## Surface energy screening across films that contain tin

Among 13 films that contain tin, a crystal with a surface energy of 0.298 J/m² ± 0.040 J/m² is sought. Candidates are calculated one by one with PBE in the unnamed plane-wave code. Values of the mean nearest-neighbour distance from earlier calculations are given for each candidate in the table below.

| candidate | crystal structure | film | mean nearest-neighbour distance (Å) |
|---|---|---|---|
| GaAg2Sn(11-20) | P-6m2 | 9.7 Å | 2.732 |
| Si2Ge3Sn2C(010) | Cm | 3.9 Å | 2.235 |
| Na6ZnSn2(010) | C2/m | 11.0 Å | 2.960 |
| LiNi2Sn(110) | Heusler | 6.4 Å | 2.484 |
| Sr2TiSnO6(100) | I4/m | 11.3 Å | 2.058 |
| SiGe2Sn3C6(010) | Cm | 15.3 Å | 1.982 |
| GeSn2Te2Se(11-20) | P3m1 | 8.7 Å | 2.803 |
| LaNi2SiSn(100) | I4mm | 8.5 Å | 2.436 |
| GeSnO4(010) | Cmmm | 13.3 Å | 1.954 |
| Cd2Ni3Sn2(110) | C2/m | 8.0 Å | 2.528 |
| SnPb4Te2S3(010) | I4mm | 9.3 Å | 2.885 |
| Ge2Sn2C(010) | Cm | 3.9 Å | 2.249 |
| Si2Ge3Sn6Pb(100) | C2 | 13.3 Å | 2.683 |

The selection uses a trend seen in earlier results for films that contain tin: a larger mean nearest-neighbour distance mostly comes with a lower surface energy.

The search begins with Ge2Sn2C(010), for which the calculated surface energy is 0.364 J/m².

Too high. Moving to a larger mean nearest-neighbour distance, LaNi2SiSn(100) (2.436 Å) is calculated next and gives 1.137 J/m².

For LaNi2SiSn(100) the value departs from the target despite its mean nearest-neighbour distance. Factors other than mean nearest-neighbour distance play a role, and the search goes on. Since the result exceeds the target, the search turns to SnPb4Te2S3(010), whose mean nearest-neighbour distance is larger, at 2.885 Å. Its result is 0.130 J/m².

A straight line through the last two results puts the target at a mean nearest-neighbour distance of about 2.810 Å. Of the remaining candidates, GeSn2Te2Se(11-20) comes nearest (2.803 Å). It gives 0.186 J/m².

By a linear estimate, the target corresponds to a mean nearest-neighbour distance of roughly 2.639 Å. Of those left, Si2Ge3Sn6Pb(100), at 2.683 Å, is the closest and yields 0.707 J/m².

A straight line through the previous two results gives a mean nearest-neighbour distance of about 2.777 Å for the target. Next is GaAg2Sn(11-20) (2.732 Å), the nearest remaining, with 0.323 J/m².

This is within the tolerance of the target, so this crystal is the one sought.